Finding the pressure at which GaInSbAs (Cm) reaches a target lattice parameter c

The question is which pressure gives GaInSbAs (Cm) a lattice parameter c of 7.4310 Å, with a tolerance of 0.0050 Å. PBEsol calculations in VASP settle it. The available settings are 0, 0.5, 1, 1.5 and 2 GPa. No other setting can be run.

The first run, at 0 GPa, gives 7.4752 Å. It is known that pressure usually shortens the lattice parameters. Because the current value is too high, the next run used 1 GPa and obtained 7.4282 Å. This is within the tolerance. The search is complete after two runs.